# Searching crystals that contain gadolinium for a target mean nearest-neighbour distance

Among 11 crystals that contain gadolinium, we are looking for a mean nearest-neighbour distance of 3.25 Å, within 0.05 Å, calculating one candidate after another with PBEsol in the unnamed plane-wave code. The mean atomic mass is already known for every candidate and is listed below.

```json
[
  {"candidate": "GdCoNi4 (Cmmm)", "mean atomic mass (u)": 75.16},
  {"candidate": "Ce2GdO3 (P-3m1)", "mean atomic mass (u)": 80.91},
  {"candidate": "GdY3Cu2O8 (Amm2)", "mean atomic mass (u)": 48.50},
  {"candidate": "GdY3Al4O12 (Pm)", "mean atomic mass (u)": 36.19},
  {"candidate": "GdS (rock salt)", "mean atomic mass (u)": 94.66},
  {"candidate": "GdLu4Y3O12 (Pm)", "mean atomic mass (u)": 65.79},
  {"candidate": "GdCu (CsCl type)", "mean atomic mass (u)": 110.40},
  {"candidate": "Gd2I2NCl (P-4m2)", "mean atomic mass (u)": 102.96},
  {"candidate": "GdNi5 (P6/mmm)", "mean atomic mass (u)": 75.12},
  {"candidate": "GdIn3 (Cu3Au type)", "mean atomic mass (u)": 125.43},
  {"candidate": "SmGd (NiAs type)", "mean atomic mass (u)": 153.81}
]
```

Previous calculations on crystals that contain gadolinium show a pattern: where the mean atomic mass is higher, the mean nearest-neighbour distance is mostly larger as well. This steers our choice.

The search opens with Gd2I2NCl. Its mean nearest-neighbour distance is 2.86 Å. The value is too low, so we went for GdIn3, which has a higher mean atomic mass of 125.43 u. It gives 3.24 Å. With that, we have found the crystal we wanted, and no further candidates need checking.